## Which biaxial strain in the (100) plane gives Al2Ga3InP6 (Cm) the wanted minimum direct gap

I looked for the biaxial strain in the (100) plane that brings the minimum direct gap of Al2Ga3InP6 (Cm) to 1.31 eV, within 0.02 eV, using PBE in CP2K and trying one setting after another. Bear in mind that the calculations can be set up at 0, +0.8, +1.6 and +2.4 % and at no other settings.

I started at 0 % and got 1.37 eV.

With the first run at the very end of the range and its value too high, there was just one direction left to go. +0.8 % came next and gave 1.30 eV.

Since this lies within the tolerance, the search was complete after two runs.

Interpolating between the runs, exactly 1.31 eV would be reached at about +0.686 %.